We want the biaxial strain in the (010) plane at which WMo3S8 (Pmm2) has a mean nearest-neighbour distance of 2.4319 Å, within 0.0010 Å. To find it, runs are made with rev-vdW-DF2 in VASP 6.6.1. Only the settings 0, +1, +2 and +3 % are available for calculation.

The search starts at 0 %. The result there is 2.4101 Å. The value so far is too low. Since stretching a crystal usually moves its atoms apart, the next setting to try is +2 %, which gives 2.4238 Å. The last two points, joined by a straight line, reach the target at about +3.2 %. The closest available setting, +3 %, gives 2.4312 Å. Since this is close enough to 2.4319 Å, the search ends at this point.